### Tuning ZrTe (Pnma) to a target lattice parameter c by way of the pressure

The question is at which pressure the lattice parameter c of ZrTe (Pnma) comes to 6.8462 Å, within 0.0040 Å. It is settled by LDA calculations run in SIESTA. The settings open to us are limited to 0, 1, 2 and 3 GPa.

Starting at 0 GPa: 6.8797 Å. Current result too high, and pressure usually shortens the lattice parameters, so the search moves to 2 GPa. Result: 6.8368 Å. With the target between the values at 0 GPa and 2 GPa, the run at 1 GPa gives 6.8574 Å. Neither 1 GPa nor 2 GPa is within the tolerance, although 6.8462 Å falls between their results and no available setting lies between them. Best: 2 GPa, 6.8368 Å. Interpolating linearly gives about 1.5 GPa.